Among 11 crystals of two elements, the search looks for an effective electron mass of 0.113 mₑ, allowing 0.020 mₑ. Each candidate is calculated separately with LDA in PySCF. All calculations start from structures relaxed earlier with PBEsol.

Earlier calculations give the minimum direct gap of each candidate:

```json
[
  {"candidate": "Si3Ge5 (P-43m)", "minimum direct gap (eV)": 0.502},
  {"candidate": "SrSe (rock salt)", "minimum direct gap (eV)": 2.698},
  {"candidate": "SiO2 (P4_12_12)", "minimum direct gap (eV)": 5.997},
  {"candidate": "Cs2Te3 (Cmc2_1)", "minimum direct gap (eV)": 0.446},
  {"candidate": "Rb2S (antifluorite)", "minimum direct gap (eV)": 2.239},
  {"candidate": "Rb2Se (antifluorite)", "minimum direct gap (eV)": 1.947},
  {"candidate": "Rb2Te (antifluorite)", "minimum direct gap (eV)": 1.959},
  {"candidate": "PbTe (rock salt)", "minimum direct gap (eV)": 0.628},
  {"candidate": "Cs2S3 (Cmc2_1)", "minimum direct gap (eV)": 1.217},
  {"candidate": "InP (zinc blende)", "minimum direct gap (eV)": 0.414},
  {"candidate": "BaBr2 (Pnma)", "minimum direct gap (eV)": 4.311}
]
```

Among crystals of two elements, a larger minimum direct gap has mostly gone with a larger effective electron mass in earlier results. The search uses this as a guide. The calculation for Rb2S comes first and yields 0.309 mₑ. Too high. A crystal with a smaller minimum direct gap is chosen, Rb2Se (1.947 eV), and gives 0.282 mₑ. Since the value is above the target, the search moves to a smaller minimum direct gap. Cs2S3, at 1.217 eV, yields 0.629 mₑ. Cs2S3 moved the value away from the target. The minimum direct gap is therefore not the only factor, and the search continues. Since the value is above the target, the search moves to a smaller minimum direct gap. InP, at 0.414 eV, yields 0.033 mₑ. A straight line through the last two results puts the target at a minimum direct gap of about 0.522 eV. Of the remaining candidates, Si3Ge5 comes nearest (0.502 eV) and gives 0.101 mₑ. This crystal is the one sought, and the search stops after five runs.